### Searching among crystals that contain indium for a chosen c-axis lattice thermal conductivity at 300 K

Here we search among 10 crystals that contain indium for a crystal with a c-axis lattice thermal conductivity at 300 K of 20.27 W/(m K), give or take 1.00 W/(m K). Each candidate is calculated separately with PET-MAD-S 1.6 in UPET 0.3.1.

Before we start, it helps to look at what earlier calculations tell us. The following table gives the transverse speed of sound for each candidate.

```
candidate,structure,transverse speed of sound (km/s)
Lu2InN3,P-3m1,3.198
ScIn5N6,P3m1,2.896
Ga2InAsP2,I-4m2,2.866
GaIn2P3,P3m1,2.796
In5SbAsP3,R3m,2.251
AlInBi2,R3m,1.794
ScInN2,R3m,3.062
AlInAs2,R3m,2.554
Ga2InBi2As,I-4m2,1.865
AlIn4As2P3,R3m,2.533
```

We can let earlier results guide the search. Among crystals that contain indium, those with a higher transverse speed of sound have mostly also shown a higher c-axis lattice thermal conductivity at 300 K. The first candidate is Ga2InBi2As, and the calculation gives a c-axis lattice thermal conductivity at 300 K of 3.48 W/(m K). The result is too low. Following our rule, we turn to AlIn4As2P3, which has a higher transverse speed of sound of 2.533 km/s, and obtain 15.64 W/(m K). Estimate by straight line: transverse speed of sound ≈ 2.787 km/s. Next GaIn2P3 (2.796 km/s): 34.14 W/(m K). From a linear estimate based on the last two results, the target lies at a transverse speed of sound of about 2.599 km/s. Among those left, AlInAs2 is nearest (2.554 km/s) and gives 20.18 W/(m K). With this result we have found the crystal we were after, and no further calculations are needed. In total, the search for 20.27 W/(m K) took four runs.